**Tuning the density of Cu6SeS5 (P3m1) by pressure**

Using PBE in SIESTA, we search for the pressure that gives Cu6SeS5 (P3m1) a density of 4.94 g/cm³, within 0.01 g/cm³. Only the settings 0, 1.5, 3 and 4.5 GPa were available for the calculations.

Starting with 1.5 GPa, we get 4.84 g/cm³.

The value so far is too low. Since pressure raises the density, the next setting should lie on the side that corrects this, so we try 3 GPa, which gives 4.94 g/cm³.

The result is within the tolerance, so the search is complete after two runs in total.